## Screening crystals that contain indium by minimum direct gap

The search covers 12 crystals that contain indium. Target: a minimum direct gap of 3.6 eV, within 0.1 eV. Each candidate is calculated in turn, with SCAN in GPAW. The geometries are LDA-relaxed. The table below gives the known mean atomic mass of each candidate.

\begin{tabular}{lr}
\hline
candidate & mean atomic mass (u) \\
\hline
GaIn2AsP2 (Imm2) & 72.71 \\
GaIn7As2P6 (Pm) & 75.57 \\
In2BAsP2 (Imm2) & 62.89 \\
AlIn7As2P6 (Pm) & 72.90 \\
ScAlInN3 (P3m1) & 38.13 \\
ScInCu2O4 (P-3m1) & 43.86 \\
AlGaIn4As6 (P3m1) & 83.79 \\
AlGa4In3As8 (R3m) & 78.11 \\
AlGa4In3P8 (R3m) & 56.13 \\
Ga2InP3 (Cc) & 57.86 \\
Al5InN6 (R3) & 27.81 \\
GaInO3 (R3c) & 46.51 \\
\hline
\end{tabular}

Earlier results for crystals that contain indium show a trend. Those with a higher mean atomic mass mostly have a smaller minimum direct gap. This guides the choice. Candidate one is ScAlInN3. Result: 2.8 eV. The result is too low. Next is Al5InN6, with a lower mean atomic mass (27.81 u). It gives 3.6 eV. This is the crystal sought. The search ends.